# A target formation energy among crystals that contain niobium

The question: which of 15 crystals that contain niobium has a formation energy of -0.4129 eV/atom, within 0.0500 eV/atom? We calculate the formation energy with PET-MAD-S 1.6 in UPET, one candidate at a time.

We start from known values. Earlier calculations give the following mean nearest-neighbour distances:

```
candidate	structure	mean nearest-neighbour distance (Å)
NbCu5	P6_322	2.5578
NbAu3	P4/mmm	2.8851
Nb2WMo3	P3m1	2.7571
ZrNb3C4	R-3m	2.2561
Nb2AsP	P1	2.5516
NbSe4	P4/mcc	2.5599
NbW7	P2/m	2.7425
Nb6AsP5	Cm	2.5408
TiTaNb2	Heusler	2.8543
TaNb2VN4	P3m1	2.1808
TiNbAl5Cu	P4/mmm	2.6929
Hf3Ti2NbC6	C2/m	2.2359
NbS	rock salt	2.5261
TiNb3N4	Pm-3m	2.1899
NbAlRu	Amm2	2.6317
```

Among crystals that contain niobium, a larger mean nearest-neighbour distance mostly goes with a higher formation energy, according to earlier results. That helps us pick the next candidate.

1. We begin with TiTaNb2, which gives 0.0226 eV/atom.
2. That is too high, so next we take a crystal with a smaller mean nearest-neighbour distance: NbAlRu, whose mean nearest-neighbour distance is 2.6317 Å. It gives -0.4078 eV/atom.

Close enough to -0.4129 eV/atom. This crystal is the one we were after.